Goal: find which of 12 crystals of space group C2 that contain tellurium has a band gap of 0.35 eV, within 0.06 eV. Candidates are calculated one at a time with PBEsol in VASP. Earlier calculations have already provided the formation energy of every candidate:

```
candidate	formation energy (eV/atom)
Al2Ga2GeSb2Te	-0.13
Li2Ga2TeO3	-1.60
Mg2Cd2TeSe3	-0.81
Ga4Te3Se3	-0.36
Mg3ZnTe2Se2	-0.88
MgAlInTe2S2	-0.72
Li2Ga2TeSe3	-0.80
Al3InHg2Te8	-0.31
Mg2CdHg3Te6	-0.40
Li2Ga2TeS3	-0.91
Sc2ZnTe2Se2	-0.92
GeSnTe2	-0.18
```

The choice is guided by earlier results for crystals of space group C2 that contain tellurium: there, a higher formation energy mostly means a smaller band gap.

We start with Sc2ZnTe2Se2. Its band gap comes out as 1.20 eV. This is too high, so next is a crystal with a higher formation energy: Mg2CdHg3Te6, with -0.40 eV/atom. It gives 0.35 eV. This crystal is therefore the one looked for. Search complete after two runs.